# Finding a crystal with a specified mean nearest-neighbour distance among crystals of space group R-3m

We ask which of 9 crystals of space group R-3m has a mean nearest-neighbour distance of 2.7441 Å, within 0.0300 Å. We compute the mean nearest-neighbour distance for one candidate at a time with PBEsol in the unnamed code.

Each candidate is listed with its known mean atomic mass.

| candidate | mean atomic mass (u) |
|---|---|
| Cd4TeS3 | 84.18 |
| AlInBi2 | 139.94 |
| Li2Mg4CoAu | 45.88 |
| Al3Cu4 | 47.88 |
| Zr2V3N5 | 40.53 |
| AlIn3N4 | 53.43 |
| Pt4GeS5 | 101.33 |
| Zn2Cu3O5 | 40.14 |
| NaSbTe2 | 99.99 |

Previous results on crystals of space group R-3m indicate that the mean nearest-neighbour distance is mostly larger where the mean atomic mass is higher. The search relies on this trend.

The first candidate is Zr2V3N5. Its mean nearest-neighbour distance comes out as 2.1166 Å. The result is too low. We therefore pick a crystal with a higher mean atomic mass: NaSbTe2, at 99.99 u. It gives 3.1000 Å. We draw a straight line through the last two results. It places the target near a mean atomic mass of 78.47 u. The nearest remaining candidate, Cd4TeS3 at 84.18 u, gives 2.7373 Å. The target, 2.7441 Å, is thus met by this crystal. In total the search took three runs.